The aim here is to find the pressure at which the lattice parameter c of MgPbF6 (P4/mmm) equals 8.13 Å to within 0.01 Å. The calculations use r2SCAN as implemented in VASP 6.6.1. Calculations are available only at 0, 1.5, 3, 4.5 and 6 GPa.

At 6 GPa, the starting point, the value is 7.87 Å. So far the value is too low. It is known that pressure usually shortens the lattice parameters. The next run accordingly used 4.5 GPa and obtained 7.93 Å. From a linear estimate through the last two points, the target lies at about −0.5 GPa. The next run therefore uses 0 GPa and gives 8.13 Å. This meets the target 8.13 Å within the tolerance, and no further run is needed.